Here we search among 12 crystals that contain indium for a band gap of 1.19 eV. A result within 0.06 eV counts as a match. We calculate the candidates one after another with optB88-vdW in Quantum ESPRESSO. The atomic positions and cell shapes come from an earlier relaxation with PBE.

The following table gives the mean atomic mass of each candidate. These values are known before the search begins.

| candidate | structure | mean atomic mass (u) |
|---|---|---|
| GaInO3 | R3c | 46.51 |
| GaIn4Sb2As3 | R3m | 99.73 |
| ScInN2 | P3m1 | 46.95 |
| YSc2In2N5 | R3m | 47.85 |
| GaInAs2 | P-4m2 | 83.60 |
| In2O3 | R-3c | 55.53 |
| Y3Sc2In3N8 | Pm | 50.82 |
| In2O3 | Ia-3 | 55.53 |
| AlInAsN | R3m | 57.68 |
| InAg3 | Cu3Au type | 109.61 |
| CsInCl2 | Cmcm | 79.66 |
| InAs | zinc blende | 94.87 |

Earlier calculations on crystals that contain indium show a trend that guides our choice: crystals of this kind with a higher mean atomic mass mostly have a smaller band gap.

First we take GaIn4Sb2As3, for which the band gap is 0.00 eV.

Since the value is too low, a crystal with a lower mean atomic mass is chosen next. This is AlInAsN, with 57.68 u, and it gives 0.00 eV.

Too low. So the next pick has a lower mean atomic mass. GaInO3, with 46.51 u, gives 1.44 eV.

If we draw a straight line through the last two results, it reaches the target at a mean atomic mass of roughly 48.45 u. The closest remaining candidate is YSc2In2N5 (47.85 u), which gives 1.29 eV.

The result is above the target. Moving to a higher mean atomic mass leads to Y3Sc2In3N8, whose mean atomic mass is 50.82 u. The calculation gives 1.24 eV.

This falls within the tolerance, so the search is complete after five runs, and this crystal is our answer.